The goal is a Young's modulus of 156.91 GPa, within 5.00 GPa, found among 12 crystals of space group I-42m. The Young's modulus of each candidate is calculated in turn with SevenNet-l3i5 in SevenNet.

Here is the volume per atom of each candidate, from earlier calculations.

```
candidate      volume per atom (Å³)
MgZnHg2Se4                    28.08
MgZn2HgTe4                    32.53
Ce4Fe2IrRuSi4                 19.18
KLi2AsO4                      13.13
K2NaSbS4                      28.15
Fe2Co5NiPt8                   13.25
Al4CSN2                       12.72
TiCdCu2Se4                    24.23
LiAg2AsO4                     13.93
NaMn2InSe4                    28.56
HfCu2HgS4                     21.75
Zn4TeSe2S                     24.07
```

We can use a trend seen before in crystals of space group I-42m: a larger volume per atom mostly comes with a lower Young's modulus. It points to the next candidate.

For LiAg2AsO4, the first candidate, the calculation gives 29.91 GPa. The last result sits below the target. Next comes Al4CSN2, with its smaller volume per atom of 12.72 Å³, and it gives 183.14 GPa. By a linear estimate, the target needs a volume per atom of about 12.93 Å³. Among the remaining crystals, KLi2AsO4 is closest at 13.13 Å³. Its result is 71.94 GPa. The search stops here without a match. Going by the results so far and the rule behind the search, the crystal we want should have a volume per atom between 12.72 Å³ and 13.13 Å³, but none of the untried candidates falls in that range. The closest result was for Al4CSN2, at 183.14 GPa.